A crystal with the wanted surface energy among films that contain silver

The aim is to find, among 13 films that contain silver, one with a surface energy of 1.196 J/m², within 0.020 J/m². We calculate the surface energy for one candidate at a time with EAM in LAMMPS. The table below lists the mean nearest-neighbour distance of each candidate, as found in earlier calculations.

| candidate | crystal structure | film | mean nearest-neighbour distance (Å) |
|---|---|---|---|
| AgAu2(010) | Immm | 8.2 Å | 2.79 |
| TaAg3(111) | Cu3Au type | 7.2 Å | 2.81 |
| AgAu6(001) | C2/m | 19.1 Å | 2.80 |
| Al4Ag3(100) | C2/m | 17.2 Å | 2.83 |
| Al2CuAg(100) | Imm2 | 8.7 Å | 2.68 |
| Al3Ag(11-20) | P-6m2 | 10.1 Å | 2.77 |
| Ag3Pd(11-20) | P-6m2 | 7.1 Å | 2.74 |
| AgPt3(111) | Cu3Au type | 6.8 Å | 2.69 |
| Co3Ag(100) | I4/mmm | 7.4 Å | 2.56 |
| Al2NiAg(11-20) | R3m | 8.6 Å | 2.62 |
| Ag2Pd(100) | C2/m | 8.5 Å | 2.75 |
| NiAg(11-20) | WC type | 5.4 Å | 2.52 |
| MgAg3(111) | Cu3Au type | 4.7 Å | 2.81 |

Among films that contain silver, a larger mean nearest-neighbour distance has mostly gone with a lower surface energy in earlier results, and the search uses that as a guide. Starting with TaAg3(111), we get 1.060 J/m². The result is below the target, so the next candidate should have a smaller mean nearest-neighbour distance. Al3Ag(11-20), with 2.77 Å, comes out at 1.081 J/m². A linear estimate from the last two results points to a mean nearest-neighbour distance of about 2.55 Å. The closest remaining candidate is Co3Ag(100), at 2.56 Å, and it gives 1.590 J/m². From the last two results, a straight line suggests a mean nearest-neighbour distance of roughly 2.72 Å. We try Ag3Pd(11-20) (2.74 Å), the nearest remaining, and get 1.207 J/m². So this is the crystal we were looking for.